Which number of layers brings the energy above the bulk of WSeS (P6_3mc) to 0.64 J/m², within 0.01 J/m², was established by successive PBE+D3(BJ) calculations with VASP 6.6.1. Calculations are available only at 1, 2, 3 and 4 layers, so the search is confined to these settings.

At 4 layers, the initial run yields 0.68 J/m². With the first run placed at one end of the range of settings and its result too high, the remaining candidates all lay on one side, and the following run, at 3 layers, gave 0.66 J/m². The last step went in the right direction but not far enough, so the next calculation is made further on, at 1 layer. It gives 0.59 J/m². The target lies between the results at 1 layer and 3 layers, so the next calculation is made at 2 layers, between them. It gives 0.64 J/m². This lies within the tolerance, and the search ended there.